We want the uniaxial stress of ZrHf3O8 (P-42m) to be -3.0 GPa, within 0.5 GPa. The question is which strain along [001] under uniaxial stress gives this. Calculations with PBE in CP2K 2026.2 answer it. The allowed settings are -2, -1, +1 and +2 %. We cannot run a calculation at any other setting.

The first setting is +2 %. The value there is 4.5 GPa. We have a value that is too high. It is known that more stretching needs more tensile stress. This points to -1 % as the next setting. That run gives -2.8 GPa. The result lies within the tolerance. We are done after two runs.